The question addressed here is which of 11 crystals of space group I-4m2 has an isotopically pure lattice thermal conductivity at 300 K of 25.5 W/(m K), within 1.0 W/(m K). The isotopically pure lattice thermal conductivity at 300 K is calculated with PBEsol in VASP, one candidate at a time.

For all candidates, the mean atomic mass is available beforehand. The values are as follows.

| candidate | mean atomic mass (u) |
|---|---|
| Ga2InSb2As | 95.45 |
| AlIn2As3 | 80.23 |
| Al3SbP2 | 44.11 |
| In3P2N | 70.07 |
| Al2GaP2N | 33.27 |
| Mg2Zn2CdSe5 | 68.66 |
| TiSiO4 | 23.32 |
| ZnCd2Te3 | 112.17 |
| Mg2CdS3 | 42.87 |
| GaB2P3 | 30.71 |
| Ga2InAsP2 | 65.19 |

Within crystals of space group I-4m2, earlier results show a lower isotopically pure lattice thermal conductivity at 300 K mostly accompanying a higher mean atomic mass, which guides the selection.

The first crystal calculated is ZnCd2Te3, with the result 5.0 W/(m K).

This is too low, so a crystal with a lower mean atomic mass is taken next: AlIn2As3, whose mean atomic mass is 80.23 u. It gives 14.6 W/(m K).

A straight line through the last two results puts the target at a mean atomic mass of about 43.96 u. Al3SbP2 comes nearest among those left, at 44.11 u. It gives 25.5 W/(m K).

This crystal is the one looked for, and no further candidates need to be examined.